### Selecting one of the films that contain cadmium by its ionisation energy

With PBE in GPAW, 9 films that contain cadmium are calculated one at a time until an ionisation energy within 0.03 eV of 5.94 eV is found. No relaxation was performed at this stage. The structures had already been relaxed with PBEsol.

The table below lists the band gap of each candidate, taken from earlier calculations.

```
candidate            crystal structure                    film  band gap (eV)
ZnCdSe2(11-20)                    P3m1                   4.1 Å            2.4
ZnCdO2(11-20)                        –  8 Å, Cd at the surface            0.8
ZnCd3HgTe5(010)                     Cm                   4.5 Å            2.1
Zn2CdHgS4(11-20)                  P3m1                   5.9 Å            2.1
ZnCdTeSe(11-20)                   P3m1                   8.6 Å            1.8
CdS(110)                   zinc blende                  10.3 Å            1.6
Cd3Ge5Pb2N10(11-20)                  –  8 Å, Pb at the surface            0.5
MgCdSeS(11-20)                    P3m1                   6.3 Å            2.5
Zn2CdSe3(10-10)                 P6_3mc                   7.1 Å            1.6
```

Earlier results for films that contain cadmium show that those with a larger band gap mostly have a higher ionisation energy. This guides the choice of candidates.

The first candidate is Cd3Ge5Pb2N10(11-20), and its ionisation energy comes out at 4.54 eV.

This is too low, so a crystal with a larger band gap is taken next: ZnCdSe2(11-20), with 2.4 eV. It gives 5.94 eV.

This crystal is therefore the one sought, and no further candidates are examined.